Here's a search through 9 crystals that contain indium for a formation energy of -0.1224 eV/atom (tolerance 0.0100 eV/atom). Each formation energy is a PBEsol calculation in VASP 6.6.1, done one candidate at a time.

The table lists the mean atomic mass of each candidate, which was known beforehand:

```
candidate,structure,mean atomic mass (u)
AlGaIn2As4,I-4,78.25
Ga2In3Sb3As2,Imm2,99.90
In3Te3N,P-62m,105.90
In2PN,P3m1,68.66
Ga2In5Ag3Au2,Cm,119.26
In5AsP4,R3m,77.29
AlIn2AsP2,Imm2,65.58
Sc2AlInSi4O14,C2,25.82
GaIn4P5,I-4,68.39
```

What helps here is that, in earlier results for crystals that contain indium, a higher mean atomic mass has mostly come with a higher formation energy. So the mean atomic mass can guide which one to check.

First up: Sc2AlInSi4O14, with a formation energy of -2.9464 eV/atom. Too low means going to a higher mean atomic mass. For In3Te3N (mean atomic mass 105.90 u) the result is 0.1766 eV/atom. From the last two results, a linear estimate gives a mean atomic mass of about 98.23 u. Of the remaining crystals, Ga2In3Sb3As2 is nearest with 99.90 u. Its result is -0.1192 eV/atom. This one meets the target of -0.1224 eV/atom, so the search ends here after three runs.